Screening crystals of space group P-6m2 that contain nitrogen by density

The goal here is to find, among 10 crystals of space group P-6m2 that contain nitrogen, a crystal with a density of 10.8 g/cm³, within 0.3 g/cm³. Each candidate is calculated separately with PET-OMat-S in UPET 0.3.1. We already have the mean atomic mass for all candidates, as listed below.

| candidate | mean atomic mass (u) |
|---|---|
| CrMo2N3 | 48 |
| ScGa3N4 | 39 |
| TaV2N3 | 54 |
| Ta2Nb3N5 | 71 |
| Hf2NCl | 102 |
| TiWSN | 69 |
| TaMo2N3 | 69 |
| Sc3GaN4 | 33 |
| Ti2Nb3N5 | 44 |
| ScGaN2 | 36 |

In earlier results for crystals of space group P-6m2 that contain nitrogen, the mean atomic mass and the density mostly rise together, so a higher mean atomic mass points to a higher density. This guides the choice. The search starts with ScGaN2, which gives 4.7 g/cm³. Too low. The next choice is Ta2Nb3N5, with a higher mean atomic mass of 71 u, and it yields 10.7 g/cm³. This result meets the tolerance, so this crystal is the one we wanted.